Locating a crystal with a specified band gap among crystals that contain silicon

Of 9 crystals that contain silicon, the aim was to identify one with a band gap of 3.1 eV, to within 0.2 eV. The band gap was obtained with revPBE in GPAW, candidate by candidate. Before these calculations, the structures had been relaxed using PBEsol.

The search made use of the mean atomic mass, known for every candidate, as listed in the following table.

```
candidate   structure  mean atomic mass (u)
SiO2           P6_222                 20.03
SiGeO4         P2_1/c                 27.45
Zr2SiGeSe8       Pmmm                 76.24
ZrHfSiGeO8      I-4m2                 41.54
Si3Ge3N8           C2                 29.59
SiO2           P3_221                 20.03
Co3NiSi8         Pmmm                 38.35
MgSiP2         Pna2_1                 28.58
Si2Ge3SnN8         Pm                 36.06
```

For crystals that contain silicon, a higher mean atomic mass had mostly coincided with a smaller band gap in earlier results, so candidates were selected with this in mind.

The calculation for Co3NiSi8, the first candidate, gave 0.0 eV. This was too low, so a crystal with a lower mean atomic mass was tried next: SiO2 (P6_222), with a mean atomic mass of 20.03 u. It gave 5.9 eV. From the last two results, a straight line suggested a mean atomic mass of about 28.72 u. Among those left, MgSiP2 was nearest at 28.58 u, and its result was 1.9 eV. A straight line through the last two results placed the target at a mean atomic mass of about 26.02 u. Of the remaining candidates, SiGeO4 came nearest, with 27.45 u, and gave 3.1 eV. This crystal met the target within the tolerance, which concluded the search after four runs.